Which of 14 crystals that contain zirconium has a maximum zone-centre phonon frequency without LO shift of 248.08 cm⁻¹, within 20.00 cm⁻¹? We answer this by calculating one candidate at a time with PW91 in SIESTA 5.4.2.

Previous calculations provide the mean nearest-neighbour distance of all candidates, and we summarise them in the table that follows.

<table>
<tr><th>candidate</th><th>mean nearest-neighbour distance (Å)</th></tr>
<tr><td>ZrGeN2 (P-6m2)</td><td>2.3144</td></tr>
<tr><td>BaZrO3 (cubic perovskite)</td><td>2.2929</td></tr>
<tr><td>ZrN (NiAs type)</td><td>2.3053</td></tr>
<tr><td>ZrB2 (P6/mmm)</td><td>2.0733</td></tr>
<tr><td>BaZr2PbO6 (Pmm2)</td><td>2.2049</td></tr>
<tr><td>ZrN (rock salt)</td><td>2.3032</td></tr>
<tr><td>ZrW2 (cubic Laves)</td><td>2.8665</td></tr>
<tr><td>Li5Zr2 (R-3m)</td><td>2.7460</td></tr>
<tr><td>ZrHfO4 (Cmmm)</td><td>2.1022</td></tr>
<tr><td>ZrTiO4 (Cmmm)</td><td>2.0040</td></tr>
<tr><td>ZrHfO4 (P-4m2)</td><td>2.0777</td></tr>
<tr><td>Ba2ZrSnO6 (Fm-3m)</td><td>2.2772</td></tr>
<tr><td>ZrGeO4 (Cmmm)</td><td>1.9787</td></tr>
<tr><td>ZrCu (CsCl type)</td><td>2.8201</td></tr>
</table>

The choice is guided by earlier results for crystals that contain zirconium. In those, crystals with a larger mean nearest-neighbour distance mostly show a lower maximum zone-centre phonon frequency without LO shift. We start with BaZr2PbO6 and obtain a maximum zone-centre phonon frequency without LO shift of 702.70 cm⁻¹. We are above the target and go to a larger mean nearest-neighbour distance: the calculation for ZrW2, with a mean nearest-neighbour distance of 2.8665 Å, yields 253.00 cm⁻¹. That meets the target of 248.08 cm⁻¹, so the search stops with this crystal.